**Tuning the effective hole mass of Ca5ZnO6 (P-6m2) by biaxial strain in the (0001) plane**

The search concerns Ca5ZnO6 (P-6m2) and asks which biaxial strain in the (0001) plane brings its effective hole mass to 3.73 mₑ, within 0.04 mₑ. The answer is obtained from PBE calculations in CP2K. The underlying structures are those obtained from an earlier relaxation with r2SCAN. Calculations are available only at -1.5, 0, +1.5 and +3 %.

The search begins at -1.5 %, where the result is 4.10 mₑ.
A value that is too high at the very edge of the range leaves only one direction open. Accordingly, +1.5 % is tried next, with a result of 3.47 mₑ.
A straight line through the two most recent results suggests the target near +0.3 %. The closest available setting is at 0 %, and there the value is 3.73 mₑ.
The value is thus close enough to the target of 3.73 mₑ, and the search concludes.